The aim is to find, among 16 crystals that contain barium, one with a product of resistivity and mean free path of 11.893 ×10⁻¹⁶ Ω m² to within 0.600 ×10⁻¹⁶ Ω m². I compute the product of resistivity and mean free path for one candidate at a time using r2SCAN in the unnamed plane-wave code.

I start from the volume per atom values of the candidates, known from earlier calculations and collected in the following table.

```
candidate         structure  volume per atom (Å³)
BaAl3Cu                I4mm                21.994
BaScO3     cubic perovskite                14.564
BaAlGa                P-6m2                29.996
BaIn2AuGe              I4mm                25.968
BaAlGe                P-6m2                28.483
BaGa3Cu                I4mm                21.291
Ba3GaO                Pm-3m                31.994
BaNiCu2                 R3m                20.513
BaNi2As2             I4/mmm                20.083
BaAu2                P6/mmm                28.401
BaNbO3     cubic perovskite                13.784
Ba3MgO                Pm-3m                35.007
BaZnSi             P6_3/mmc                26.895
BaGa3Pt                I4mm                21.835
BaNi2P2              I4/mmm                18.353
BaRu2As2             I4/mmm                21.490
```

For crystals that contain barium, earlier results indicate that the product of resistivity and mean free path is mostly larger where the volume per atom is larger. This guides my choice.

A first calculation for BaGa3Cu yields 13.211 ×10⁻¹⁶ Ω m². Since the value is too high, the next candidate should have a smaller volume per atom. I take BaNiCu2 (20.513 Å³), which yields 13.114 ×10⁻¹⁶ Ω m². With the result above the target, I move to BaNi2As2, whose volume per atom of 20.083 Å³ is smaller. The calculation gives 11.712 ×10⁻¹⁶ Ω m². I therefore take this crystal as the one I was looking for, since its result meets the target within the tolerance. In total I made three runs.